# Target volume per atom for ScInN2 (P3m1): search over strain along [0001] under uniaxial stress

For ScInN2 (P3m1), the strain along [0001] under uniaxial stress giving a volume per atom of 14.727 Å³ within 0.010 Å³ is located by calculations with r2SCAN in VASP. Calculations are available only at the following settings: -3.6, -2.4, -1.2 and 0 %.

A first calculation at 0 % gives 14.860 Å³.

It is known that stretching a crystal usually gives it more volume. As the value was too high, the search moved to -2.4 %, and the result was 14.730 Å³.

The deviation from the target is within the tolerance. The search therefore ends.